The search covers 11 crystals of space group I-42d. Target: an effective hole mass of 0.441 mₑ, within 0.050 mₑ. Each candidate is calculated in turn, with PBEsol in the unnamed code.

Earlier calculations supply the band gap for each candidate. The table below gives them.

| candidate | band gap (eV) |
|---|---|
| Sc2GeTe | 0.400 |
| MgSiAs2 | 1.064 |
| MgSiSb2 | 0.870 |
| MgSiP2 | 1.148 |
| MgSiN2 | 3.368 |
| ScAgSe2 | 1.536 |
| ZnBeS2 | 2.973 |
| SiS2 | 2.900 |
| CdSiAs2 | 0.602 |
| GaAlSb2 | 0.741 |
| ScCuTe2 | 0.950 |

Among crystals of space group I-42d, a larger band gap mostly goes with a larger effective hole mass. Earlier results show this. The choice of candidate follows it. Candidate one is MgSiSb2. Result: 0.157 mₑ. The result is too low. Next is MgSiP2, with a larger band gap (1.148 eV). It gives 0.337 mₑ. Fitting a straight line to the last two points gives a band gap of about 1.309 eV. ScAgSe2, at 1.536 eV, is the nearest match left. It yields 1.143 mₑ. The search is complete, with three runs made in total. It did not find the wanted crystal. Its band gap should be between 1.148 eV and 1.536 eV, judging by the results and the search rule. The untried candidates all lie outside that range. MgSiP2's result of 0.337 mₑ was the closest.